Which of 16 crystals that contain scandium has a maximum zone-centre phonon frequency without LO shift of 551.21 cm⁻¹, within 20.00 cm⁻¹? We calculate the maximum zone-centre phonon frequency without LO shift for one candidate at a time, with PET-MAD-S 1.6 in UPET 0.3.1. For each candidate, earlier calculations provide the bulk modulus. We list these values below.

```
candidate,structure,bulk modulus (GPa)
Sc2InN3,Immm,194.50
YSc2N3,P-3m1,171.62
YSc4AlN6,P2/m,191.03
Y3ScP4,Pm-3m,82.97
Sc2AlGaSb4,P4/mmm,63.99
LaScAlN3,P3m1,166.01
Sc2InN3,P-3m1,193.51
Y2ScInN4,Cm,168.14
Sc5AlN6,C2/m,205.65
YSc2In2N5,R3m,180.75
YScAl2N4,P2/m,202.85
Sc2GaN3,I4/mmm,199.44
ScAl4InN6,P3m1,178.87
YScAl2N4,R3m,201.27
ScInBiN3,I4mm,124.75
Y2ScInN4,Pmmm,171.14
```

Earlier data on crystals that contain scandium show a trend. Those with a higher bulk modulus mostly also have a higher maximum zone-centre phonon frequency without LO shift. We let this trend guide the search.

We start with YScAl2N4 (P2/m). The result is 719.64 cm⁻¹. Above the target. Next comes LaScAlN3, with a lower bulk modulus of 166.01 GPa. It gives 636.34 cm⁻¹. A straight line through the two latest results points to a bulk modulus near 128.36 GPa. The remaining candidate closest to this is ScInBiN3 (124.75 GPa). The calculation yields 546.08 cm⁻¹. This crystal fits the target of 551.21 cm⁻¹. We end the search here.